## Selecting from crystals of four elements by mean nearest-neighbour distance

We are given 11 crystals of four elements. We look for one whose mean nearest-neighbour distance equals 3.1220 Å to within 0.0300 Å. Each candidate is calculated separately with PBEsol in GPAW 26.7.0. The following table lists the mean atomic mass of each candidate, which is known beforehand.

```
candidate           mean atomic mass (u)
Ni2PtIrSi4 (Pm)                       77
Li4InAu2Sn (R3m)                      82
Cd3HgSeS3 (P3m1)                      89
Zr2HfTaSi4 (Pmm2)                     82
Y3Al2InN6 (P3m1)                      43
Rb2NaSbI6 (P4/mmm)                   108
Zn3HgSe2S2 (P3m1)                     77
MgZn3SeS3 (P3m1)                      49
MnZn3Te3Se (Amm2)                     89
Mn6ZnSnC2 (P4/mmm)                    54
TiTa8AlC6 (P-6m2)                    100
```

We can use a trend found in earlier results for crystals of four elements. In these crystals, the mean nearest-neighbour distance is mostly larger where the mean atomic mass is higher. That guides our choice.

1. We start with Zr2HfTaSi4. The calculation gives 2.6678 Å.
2. This is too low. So we choose a crystal with a higher mean atomic mass: Rb2NaSbI6, with 108 u. It gives 3.1382 Å.

The value matches the target within the tolerance. This crystal is the one sought, found after two runs.